Volume per atom of TaVO4 (Cmmm) as a function of biaxial strain in the (001) plane

The task is to find the biaxial strain in the (001) plane at which the volume per atom of TaVO4 (Cmmm) reaches 11.79 Å³, within 0.02 Å³. MACE-MPA-0 calculations in MACE 0.3.16 provide the answer. The setup permits calculations at -0.8, 0, +0.8 and +1.6 % and at no other settings.

We start at 0 % and obtain 11.55 Å³.

The current result is too low, and stretching a crystal usually gives it more volume. The search therefore tries +1.6 % next and obtains 11.79 Å³.

This is close enough to 11.79 Å³ to meet the tolerance, so no further runs follow.